To find the pressure at which the lattice parameter c of GeSn2 (P-3m1) is 10.7131 Å, within 0.0200 Å, I ran a series of calculations with PBE in GPAW. The settings open to us are 0, 1.5, 3 and 4.5 GPa, and no other values can be run.

To begin with I tried 0 GPa, which gave 11.0375 Å. The value so far was too high, and since pressure usually shortens the lattice parameters, the next setting had to lie on the side that corrects this. I chose 3 GPa, which gave 10.8139 Å. A straight line through the last two runs reaches the target at about 4.4 GPa, and the nearest setting available is 4.5 GPa, which gave 10.7245 Å. Since this lies within the tolerance, the search was complete after three runs.